### Screening crystals of four elements for a target density

I want to find, among 10 crystals of four elements, one with a density of 8.88 g/cm³, within 0.20 g/cm³. I compute the candidates one after another with PBE in VASP.

The candidates and their known mean atomic masses:

| candidate | structure | mean atomic mass (u) |
|---|---|---|
| Ba2TiTaO6 | Fm-3m | 59.95 |
| Zr3Ni2PdSi3 | P3m1 | 64.64 |
| Co2PtRuSi8 | Pmm2 | 53.22 |
| Li3FeNi3O8 | R-3m | 25.38 |
| Na2VBiO6 | R3 | 40.19 |
| LaNdCuO4 | I4mm | 58.67 |
| ZnSiSbAs | R3m | 72.54 |
| Au5HgSbO6 | P-31c | 107.94 |
| ZrHfCo4Ge4 | Cmmm | 79.60 |
| CsHf2InO6 | P4/mmm | 70.07 |

Among crystals of four elements, a higher mean atomic mass has mostly gone with a higher density in earlier results. I let this guide my choice.

1. I begin with Au5HgSbO6 and obtain a density of 11.74 g/cm³.
2. Since the result exceeds the target, I choose ZrHfCo4Ge4, with a lower mean atomic mass of 79.60 u. It yields 9.00 g/cm³.

This crystal is the one I was looking for, so the search ends here.